The question is at which biaxial strain in the (11-20) plane the volume per atom of Si2GeSn (P3m1) reaches 24.771 Å³, within 0.030 Å³. Calculations with SevenNet-l3i5 in SevenNet answer it. No settings other than 0, +0.8, +1.6 and +2.4 % were accessible to the calculations.

The initial run at +2.4 % yields 25.193 Å³.

The value so far is too high. Since stretching a crystal usually gives it more volume, the next setting is +1.6 %, which gives 24.976 Å³.

By a linear estimate from the last two runs, the target lies at about +0.84 %. The nearest setting, +0.8 %, yields 24.760 Å³.

This lies within the tolerance, and the search ends after three runs.